**Biaxial strain in the (110) plane as a control on the mean nearest-neighbour distance of SiC (zinc blende)**

We ask at which biaxial strain in the (110) plane the mean nearest-neighbour distance of SiC (zinc blende) reaches 1.8474 Å, within 0.0020 Å, and answer this with PBE+D4 calculations in CP2K. It should be kept in mind that the calculations were restricted to -2.25, -1.5, -0.75 and 0 %.

The search opens with a run at 0 %, which gives 1.8822 Å. The current value is too high, and the physics offers a clear guide here: stretching a crystal usually moves its atoms apart. Following this, the search turns to -0.75 %, where the value is 1.8706 Å. Fitting a straight line to the last two results gives an estimate of about -2.25 %. The nearest available choice is -2.25 %, where the calculation returns 1.8483 Å. This meets the target of 1.8474 Å within the tolerance, which concludes the search after three runs.

For reference, all of these runs are collected in the following table in the order they were made.

| strain (%) | mean nearest-neighbour distance (Å) |
|---|---|
| 0 | 1.8822 |
| -0.75 | 1.8706 |
| -2.25 | 1.8483 |